### Finding the pressure that gives Pb5Te4S (I4/mmm) a target band gap

For Pb5Te4S (I4/mmm), we seek the pressure at which the band gap equals 0.53 eV within 0.01 eV, using HSEsol calculations in VASP. The structures used here come from an earlier relaxation with PBEsol. For reference, the available settings are 0, 1.5, 3 and 4.5 GPa, and no others.

At 4.5 GPa, the first calculation yields 0.34 eV.

Since the first run already used the outermost setting and fell short, only one side of the range is left to try. With 1.5 GPa, the value comes out at 0.53 eV.

This falls within the tolerance, so the search is complete.